At which number of layers does the minimum direct gap of Cu2WS4 (P-42m) reach 1.528 eV, within 0.020 eV? We answer this with PBE+D3(BJ) calculations in the unnamed plane-wave code. Runs can be carried out at 1, 2, 3 and 4 layers but not in between or beyond these settings.

At 2 layers, the starting point, the result is 1.713 eV. The result lies above the target. To learn which way to go, we add a run at 1 layer, which gives 1.938 eV. The last step went the wrong way, so the next run is at 3 layers, on the other side. It gives 1.596 eV. The last step went the right way but not far enough, so we continue to 4 layers. It gives 1.538 eV. At 4 layers the result of 1.538 eV is close enough to 1.528 eV, so we stop here after four runs.